**Searching among crystals that contain antimony for a crystal with a chosen bulk modulus**

Target for this search: a bulk modulus of 46.88 GPa, within 0.70 GPa, among 11 crystals that contain antimony. Candidates are calculated in turn with PBE in the unnamed code. Each candidate's formation energy, taken from earlier calculations, appears in the following table.

| candidate | formation energy (eV/atom) |
|---|---|
| La4BiSb3 (Pm-3m) | −1.221 |
| Al2GaTlSb4 (P-4m2) | −0.075 |
| BaSrCd4Sb4 (P2/m) | −0.537 |
| GaIn2Sb2As (P3m1) | −0.150 |
| LaMgBiSb (P4/nmm) | −0.705 |
| Al5GaSb2As4 (Cm) | −0.352 |
| LaPdBiSb (P4/nmm) | −0.844 |
| Ga2InSbAs2 (P3m1) | −0.222 |
| In6SbAs2P3 (P31m) | −0.191 |
| Ga4SbAs2P (P-42m) | −0.285 |
| Ba2ScSbO6 (Fm-3m) | −2.652 |

Guiding the choice is a rule from earlier results for crystals that contain antimony: as formation energy rises, bulk modulus mostly falls. Starting with LaPdBiSb, the calculation gives 59.28 GPa. Since the result is too high, BaSrCd4Sb4 is chosen next for its higher formation energy of −0.537 eV/atom, and it gives 36.34 GPa. From the last two results, a straight line points to a formation energy of about −0.678 eV/atom. Closest to that is LaMgBiSb, with −0.705 eV/atom, which gives 46.87 GPa. Here the result is within the tolerance around the target 46.88 GPa, so this is the crystal sought.